At what share of Zn replaced by Mg is the density of Zn5HgSe2S4 (Cm) equal to 5.274 g/cm³, within 0.090 g/cm³? PET-OMAD-S calculations in UPET give the answer. The search is limited to 0, 20, 60, 80 and 100 %, as runs at other settings are not possible.

The search starts at 60 %, with a result of 4.179 g/cm³.

This falls short of the target. To find the direction, a second run is made at 0 %. The result is 5.330 g/cm³. This meets the target of 5.274 g/cm³ within the tolerance, and the search ends after two runs.